The aim is to set the biaxial strain in the (010) plane so that TiO2 (Pbca) reaches a mean nearest-neighbour distance of 1.8787 Å, to within 0.0005 Å. Calculations with PBEsol in VASP are used for this. Bear in mind that the runs are limited to -1.6, -0.8, 0, +0.8 and +1.6 %.

At −1.6 %, the starting point, the value is 1.8732 Å. The result so far is too low. Physics gives a guide here: stretching a crystal usually moves its atoms apart. Following it, we choose 0 % and obtain 1.8785 Å. The target is met, so the search finishes.